### Finding the thickness of a film with (110) faces at which MgVO3 (Cmcm) reaches a wanted ionisation energy

This search targets an ionisation energy of 3.890 eV (within 0.001 eV) for MgVO3 (Cmcm), varying the thickness of a film with (110) faces. All runs use PBEsol in VASP 6.6.1. Runs can be performed at 4.7, 9.3, 14 and 18.6 Å, but not at any intermediate setting.

At 18.6 Å, the first result is 3.887 eV.

A value that is too low at an end setting leaves only one direction open. Moving that way, we try 9.3 Å next and find 3.910 eV.

The results at 9.3 Å and 18.6 Å bracket the target. At 14 Å, between the two, we obtain 3.890 eV.

That result meets the target of 3.890 eV within the tolerance, and we stop after three runs.

The runs are gathered in the table that follows, in the order they were performed.

\begin{tabular}{lr}
\hline
thickness (Å) & ionisation energy (eV) \\
\hline
18.6 & 3.887 \\
9.3 & 3.910 \\
14 & 3.890 \\
\hline
\end{tabular}